### The pressure at which O (C2/m) reaches a target minimum direct gap

The aim here is to find the pressure that gives O (C2/m) a minimum direct gap of 0.99 eV within 0.02 eV. All calculations were done with PBEsol+D3(BJ) in SIESTA 5.4.2. Only 0, 1.5, 3, 4.5 and 6 GPa can be used as settings.

Starting at 3 GPa, I obtain 1.05 eV. Because the result is too high and a single point gives no direction, the next run was at 1.5 GPa. It yields 1.13 eV. A linear estimate from the last two points gives about 4.1 GPa, so I chose the nearest available setting, 4.5 GPa. This yields 0.99 eV. That is close enough to the target of 0.99 eV, and no further runs were needed.